For Ge2NF (Aem2), the pressure giving a band gap of 0.31 eV (within 0.01 eV) is determined by rev-vdW-DF2 calculations in Quantum ESPRESSO 7.5. Only the settings 0, 1.5, 3 and 4.5 GPa are accessible to the calculations.

Starting at 4.5 GPa, the result is 0.27 eV. With the value of the first run too low at the extreme setting, the search can proceed in one direction only. It continues with 1.5 GPa, giving 0.38 eV. Fitting a straight line to the last two runs puts the target near 3.4 GPa. At 3 GPa, the nearest available setting, the result is 0.31 eV. The result meets the target of 0.31 eV within tolerance, so the search stops here, after three runs.

All runs so far, in chronological order:

| pressure (GPa) | band gap (eV) |
|---|---|
| 4.5 | 0.27 |
| 1.5 | 0.38 |
| 3 | 0.31 |